A target minimum optical phonon frequency among crystals of space group R3m that contain nitrogen

Among 10 crystals of space group R3m that contain nitrogen, we looked for one with a minimum optical phonon frequency of 51.0 cm⁻¹, allowing 3.0 cm⁻¹, and evaluated the candidates one by one with PBEsol in the unnamed code. The table below lists the volume per atom of each candidate, as known from earlier calculations.

```
candidate,volume per atom (Å³)
GaN,11.37
RuWN,11.44
AlN,10.48
Ga5AsP3N,18.81
Hf4TiC2N3,11.35
ZrHfN2,14.67
InN,15.49
Sc3GaInN5,11.07
In5AsP3N,23.84
Ti2GaN,12.67
```

For crystals of space group R3m that contain nitrogen, earlier results show a lower minimum optical phonon frequency mostly where the volume per atom is larger, so this trend guides the search.

The search began with AlN, with a result of 136.2 cm⁻¹.

The result exceeds the target, so the next choice was Ga5AsP3N, with its larger volume per atom of 18.81 Å³. It gives 49.8 cm⁻¹.

With this the target of 51.0 cm⁻¹ is met within the tolerance, and this crystal is the answer.